**Screening crystals of three elements for a target maximum zone-centre phonon frequency without LO shift**

Among 10 crystals of three elements, the search looks for one whose maximum zone-centre phonon frequency without LO shift comes to 376.1 cm⁻¹, give or take 20.0 cm⁻¹, calculating candidates one by one with HSE06 in the unnamed code. Each candidate comes with a known mean atomic mass, collected in the table below.

| candidate | structure | mean atomic mass (u) |
|---|---|---|
| ZrV3C4 | Pm-3m | 36.51 |
| Nb2Fe3Mo | R-3m | 74.88 |
| IrRuO4 | Cmmm | 59.55 |
| InCuSe2 | R-3m | 84.08 |
| InAuSn | half-Heusler | 143.50 |
| Al3Ni2Ru | P-3m1 | 49.90 |
| GeSnP2 | I-42d | 63.32 |
| GaCuO2 | R-3m | 41.32 |
| NbMoSi4 | P4/mmm | 50.20 |
| TiV2N | P4/nmm | 40.94 |

Earlier results for crystals of three elements offer a useful guide: among them, a higher mean atomic mass mostly goes with a lower maximum zone-centre phonon frequency without LO shift. That pattern shapes the choice of which candidate to try.

To start with, Nb2Fe3Mo is calculated and gives 319.8 cm⁻¹. Being too low, the result points towards a lower mean atomic mass, so GeSnP2 is tried next. Its mean atomic mass is 63.32 u, and it yields 372.9 cm⁻¹. This result is close enough to the target of 376.1 cm⁻¹, which makes this crystal the one sought.